### Search over strain along [001] under uniaxial stress for a target Fermi velocity of Ir2RuW (Pmm2)

At which strain along [001] under uniaxial stress does the Fermi velocity of Ir2RuW (Pmm2) reach 5.41 ×10⁵ m/s, within 0.01 ×10⁵ m/s? r2SCAN+rVV10 calculations in VASP answer this. Geometries come from an earlier relaxation with PBEsol. The available settings are -1, 0, +1 and +2 %, and no others.

Starting point: −1 %, giving 5.23 ×10⁵ m/s. With the starting setting at one end of the range giving too low a value, all remaining candidates lie on one side. Running 0 % gives 5.29 ×10⁵ m/s. A straight line through the last two results points to roughly +2.0 %. We take +2 %, the nearest setting available, and get 5.41 ×10⁵ m/s. That meets the target 5.41 ×10⁵ m/s within the tolerance. Search complete after three runs.